Strain along the line at right angles to a shortest lattice vector under uniaxial stress and the band gap of MoTe2 (single layer)

Question: at which strain along the line at right angles to a shortest lattice vector under uniaxial stress does the band gap of MoTe2 (single layer) reach 1.204 eV, within 0.010 eV? Answered by calculations with LDA in GPAW. Runs can be made only at 0, +1.5, +3 and +4.5 %.

Starting at 0 %: 1.250 eV. Since the first run already sat at an end of the range and came out too high, every remaining candidate lies on one side of it. Next: +1.5 %. Result: 1.199 eV. That meets the target of 1.204 eV within the tolerance, so no further run is needed. Exact value 1.204 eV: at about +1.35 %, by interpolation between runs.